The aim is to find the biaxial strain in the (001) plane at which KNbO3 (cubic perovskite) has a volume per atom of 12.87 Å³ to within 0.02 Å³. Each run is a PBEsol calculation in SIESTA. No settings other than 0, +0.75, +1.5 and +2.25 % can be run.

The first run, at 0 %, gives 12.71 Å³. The current value is too low. It is known that stretching a crystal usually gives it more volume. Accordingly, +0.75 % comes next and yields 12.87 Å³. This meets the target within the tolerance, which ends the search.